The question is which biaxial strain in the (001) plane brings the volume per atom of Sr2MgWO6 (I4/m) to 12.39 Å³, within 0.03 Å³. Calculations with SevenNet-0 in SevenNet 0.13.0 answer it. Runs are possible only at -3.6, -2.4, -1.2 and 0 %.

The first run, at 0 %, gives 12.90 Å³. The value so far is too high. It is known that stretching a crystal usually gives it more volume. This points to −2.4 %. The run there gave 12.56 Å³. A straight line through the last two results points to roughly −3.6 %. The next run uses −3.6 %, the nearest setting. It yields 12.40 Å³. This is close enough to 12.39 Å³. The search is complete.